At which biaxial strain in the (100) plane does the density of Fe4Ni2PdPt (Pmm2) reach 11.533 g/cm³, within 0.050 g/cm³? Calculations with PET-OMat-S in UPET answer this. Each candidate setting must come from this list: -4.5, -3, -1.5 and 0 %.

The search opens at 0 % with a result of 10.569 g/cm³. The current value is too low. It is known that stretching a crystal usually lowers its density, so the search shifts to −1.5 % and finds 10.685 g/cm³. Still short of the target, we push on to −3 %, which returns 11.400 g/cm³. The change moved the result toward the target but not all the way. A run at −4.5 % gives 11.542 g/cm³. With 11.542 g/cm³ at −4.5 %, the search reaches its goal of 11.533 g/cm³ after four runs. An interpolation between the runs places exactly 11.533 g/cm³ near −4.40 %.